The minimum direct gap of MgGa4CdO8 (F-43m) should come to 3.450 eV, within 0.010 eV. Runs with HSE06@PBE in GPAW 26.7.0 search for the biaxial strain in the (001) plane that gives it. All crystal structures had been relaxed with another method, PBE, before these runs. Settings are limited to -2, -1, 0, +1 and +2 %.

The first run, at +1 %, gives 3.538 eV. The result is too high. To find the direction, a second run is made at +2 %, which gives 3.449 eV. That is close enough to the target of 3.450 eV, and the search stops after two runs.